The aim is to find which of 13 crystals that contain lithium has a band gap of 9.7 eV within 0.1 eV. Calculations with LDA in VASP treat the candidates one after the other.

We list the formation energy of all candidates, taken from earlier calculations, in the table below.

```json
[
  {"candidate": "LiF (rock salt)", "formation energy (eV/atom)": -3.20},
  {"candidate": "LiZnN (half-Heusler)", "formation energy (eV/atom)": -0.53},
  {"candidate": "LiIr6P4 (P-6m2)", "formation energy (eV/atom)": -0.48},
  {"candidate": "BaLiTeF (P4/nmm)", "formation energy (eV/atom)": -2.47},
  {"candidate": "LiAl2Pd (Heusler)", "formation energy (eV/atom)": -0.69},
  {"candidate": "Li2TaNbO6 (C2/c)", "formation energy (eV/atom)": -2.94},
  {"candidate": "LiGa2Ni (Heusler)", "formation energy (eV/atom)": -0.45},
  {"candidate": "CaLiBi (half-Heusler)", "formation energy (eV/atom)": -0.77},
  {"candidate": "LiAg3 (I4/mmm)", "formation energy (eV/atom)": -0.15},
  {"candidate": "LiGaAgPt (F-43m)", "formation energy (eV/atom)": -0.45},
  {"candidate": "Li2S (antifluorite)", "formation energy (eV/atom)": -1.46},
  {"candidate": "NaLi2Bi (Heusler)", "formation energy (eV/atom)": -0.57},
  {"candidate": "LiAu8 (I4/mmm)", "formation energy (eV/atom)": -0.17}
]
```

The choice of candidates follows a trend seen in earlier results for crystals that contain lithium. In these, a higher formation energy usually comes with a smaller band gap.

The search begins with LiAg3, which yields 0.0 eV.

The value falls short of the target. We therefore choose Li2TaNbO6, whose formation energy is lower at −2.94 eV/atom, and obtain 3.6 eV.

To bring the value up, we move to LiF, which has a lower formation energy (−3.20 eV/atom). Its result is 9.7 eV.

With this result inside the tolerance, the search identifies this crystal and concludes after three runs.